This section locates the pressure at which the calculated lattice parameter b of AuBiCl4 (Cmmm) equals 8.9434 Å, within 0.0400 Å. All runs use PBE+D3(BJ) in Quantum ESPRESSO. The accessible settings are restricted to 0, 1.5, 3 and 6 GPa.

The search begins at 0 GPa, with a result of 9.7427 Å.

The value obtained so far is too high. It is known that pressure usually shortens the lattice parameters, so the search moves to 1.5 GPa and obtains 9.3862 Å.

Drawing a straight line through the last two results points to about 3.4 GPa. The run at 3 GPa, closest to this, gives 9.1886 Å.

A linear estimate from the last two points places the target near 4.9 GPa. We run the closest setting, 6 GPa, and obtain 8.9596 Å.

This value falls inside the tolerance, which concludes the search.